Calculations with UPET at the PET-OMat-S level are used to find the share of P replaced by As at which GaInP2 (Pmc2_1) has a lattice parameter b of 7.02 Å ± 0.01 Å. Runs exist for 0, 25, 50, 75 and 100 % only. Other settings are not covered.

The first run, at 75 %, gives 7.24 Å. Too high. To find the direction, the next run is made at 100 %, giving 7.31 Å. Since the last step went the wrong way, 25 % is tried on the other side. Result: 7.09 Å. From the last two points, a straight line predicts the target at about 1 %. Running at 0 %, the nearest available value, gives 7.02 Å. The result matches 7.02 Å within the tolerance. The search ends after four runs.